Finding the pressure at which AgSbSe2 (P3m1) reaches a target band gap

Question: at which pressure does the band gap of AgSbSe2 (P3m1) reach 0.40 eV, within 0.01 eV? Calculations with AM05 in VASP answer it. Runs are possible only at 0, 2, 4 and 6 GPa.

The first run, at 4 GPa, gives 0.28 eV. The value lies below the target, and a single point gives no direction. We therefore try 0 GPa and get 0.51 eV. By a straight line through the two latest runs, the target falls at about 1.9 GPa. The closest setting, 2 GPa, yields 0.40 eV. This meets the target of 0.40 eV within the tolerance, and the search stops.